Using rev-vdW-DF2 in VASP, we calculate the mean nearest-neighbour distance of 17 crystals that contain titanium one by one until one reaches 2.863 Å within 0.030 Å.

Each candidate's mean atomic mass is known beforehand:

```
candidate   structure  mean atomic mass (u)
TiNiCl6            R3                    40
PbTiO3           Amm2                    61
Ti2PTe2          R-3m                    76
Ti5TeSe8S        P3m1                    69
TiNbS4          P-6m2                    45
TiAlGeN         P-6m2                    40
TiH2         fluorite                    17
TiCl2F2          Cmmm                    31
TiMoTe2Se2      P-6m2                    93
TiPtS4           P2/m                    62
Hf2TiTe6        P-3m1                   130
TiTeSe         P2_1/m                    85
TiCrCl6            R3                    39
TiTaSn2O6        Pmm2                    56
TiSi3SnC3        P3m1                    36
TiZnPbO4         I4mm                    55
TiReMo2Se8      P-6m2                    88
```

Among crystals that contain titanium, a higher mean atomic mass has mostly gone with a larger mean nearest-neighbour distance in earlier results, and the choice follows this.

Run 1, TiReMo2Se8: 2.542 Å.

Too low. We move to a higher mean atomic mass and take Hf2TiTe6 (130 u), which gives 2.846 Å.

This crystal is therefore the one looked for. Search complete after two runs.